Tuning Hf (hcp) to a target c-axis product of resistivity and mean free path by way of the pressure

The question is at which pressure the c-axis product of resistivity and mean free path of Hf (hcp) comes to 11.106 ×10⁻¹⁶ Ω m², within 0.020 ×10⁻¹⁶ Ω m². It is settled by PBEsol calculations run in GPAW 26.7.0. The settings open to us are limited to 0, 1.5, 3 and 4.5 GPa.

First run at 4.5 GPa gives 10.967 ×10⁻¹⁶ Ω m².

1.5 GPa comes next, because the first run, made at an extreme setting, gave too low a value and left settings on one side only. Result: 11.177 ×10⁻¹⁶ Ω m².

The last two runs give a linear estimate of about 2.5 GPa. Nearest available: 3 GPa, with 11.116 ×10⁻¹⁶ Ω m².

Target reached within the tolerance after three runs, so no further runs are needed.